Calculations with PBE in VASP 6.6.1 were used to find the biaxial strain in the (10-10) plane giving ZnS (wurtzite) a mean nearest-neighbour distance of 2.362 Å, within 0.001 Å. The set of settings was fixed in advance at -1, 0, +1 and +2 %, so runs could be made at these values only.

The first run, at 0 %, gave 2.357 Å.

The next setting, +1 %, was chosen on the side indicated by the fact that stretching a crystal usually moves its atoms apart, as the value so far was too low. It gave 2.361 Å. That met the target of 2.362 Å within the tolerance, so the search stopped.